We require a crystal, from 13 crystals that contain hafnium, whose formation energy is -1.01 eV/atom (tolerance 0.10 eV/atom). Each candidate is calculated in turn with Quantum ESPRESSO at the PBEsol level.

The mean nearest-neighbour distance of each candidate is known from earlier calculations and is listed below.

<table>
<tr><th>candidate</th><th>structure</th><th>mean nearest-neighbour distance (Å)</th></tr>
<tr><td>Hf4Sb4C</td><td>I4/mmm</td><td>2.6144</td></tr>
<tr><td>HfSiS</td><td>P4/nmm</td><td>2.5836</td></tr>
<tr><td>HfTiSi2O8</td><td>Imm2</td><td>1.8004</td></tr>
<tr><td>BaCaHf2O6</td><td>P4/mmm</td><td>2.2116</td></tr>
<tr><td>Ba3Zr2HfO9</td><td>Cmmm</td><td>2.2585</td></tr>
<tr><td>Hf4TiC5</td><td>Immm</td><td>2.2576</td></tr>
<tr><td>HfTiSi2</td><td>Pmc2_1</td><td>2.5166</td></tr>
<tr><td>HfTi2TaSi4Ge4</td><td>C222</td><td>2.5845</td></tr>
<tr><td>Sr3HfSnO7</td><td>I4mm</td><td>2.1646</td></tr>
<tr><td>Zr3HfO8</td><td>C2/c</td><td>2.0711</td></tr>
<tr><td>BaHf3O6</td><td>R32</td><td>2.0960</td></tr>
<tr><td>ZrHfTi2O8</td><td>Pmmm</td><td>1.9944</td></tr>
<tr><td>Hf4Al2CO</td><td>P-3m1</td><td>2.4086</td></tr>
</table>

Past results for crystals that contain hafnium suggest that a larger mean nearest-neighbour distance mostly means a higher formation energy, and this is used to guide the search.

First candidate: Hf4Sb4C, giving a formation energy of 0.15 eV/atom. Being too high, this points towards a smaller mean nearest-neighbour distance. The candidate Hf4Al2CO, with a mean nearest-neighbour distance of 2.4086 Å, gives -1.05 eV/atom. The search is complete after two runs: Hf4Al2CO, with a value of -1.05 eV/atom.